Among 11 crystals of space group P3m1 that contain selenium, the aim was to find one with a band gap of 1.038 eV within 0.060 eV. The band gap was calculated for one candidate at a time with G0W0@PBE in VASP. Before the properties were calculated, each structure had been relaxed at the PBE level.

The table below lists the mean atomic mass, known in advance for each candidate.

| candidate | mean atomic mass (u) |
|---|---|
| Zn2TeSe | 84.33 |
| YAgSe2 | 88.68 |
| Zn4TeSeS2 | 66.53 |
| ZnPbSeS | 95.90 |
| Na2Li2Se3S | 41.10 |
| LiGaSeS | 46.92 |
| Mg4TeSeS2 | 45.99 |
| Ca2Zn2SeS3 | 48.26 |
| MgCd2Te2Se | 97.22 |
| Zn2Be2SeS3 | 40.49 |
| ZnCdTeSe | 96.09 |

Among crystals of space group P3m1 that contain selenium, earlier results showed that the band gap was mostly smaller where the mean atomic mass was higher, and candidates were chosen accordingly.

1. A first calculation for Mg4TeSeS2 yielded a band gap of 2.623 eV.
2. The next candidate, MgCd2Te2Se, was chosen for its higher mean atomic mass of 97.22 u, because the previous value was too high. It gave 1.077 eV.

With this result, the crystal that was looked for had been found.